## Finding the share of Te replaced by S that gives Sc3BiTe4Se2 (single layer) the wanted lattice parameter b

We want to find the share of Te replaced by S at which Sc3BiTe4Se2 (single layer) has a lattice parameter b of 6.75 Å, give or take 0.02 Å. To find it, we run MACE-MPA-0 in MACE 0.3.16. The set of possible runs is limited to 0, 25, 50, 75 and 100 %.

At 75 %, the first calculation comes out at 6.83 Å.

That's over the target, and a single run doesn't show the direction. So we try 100 %, and that gives 6.75 Å. This is close enough to the target of 6.75 Å, and we can stop.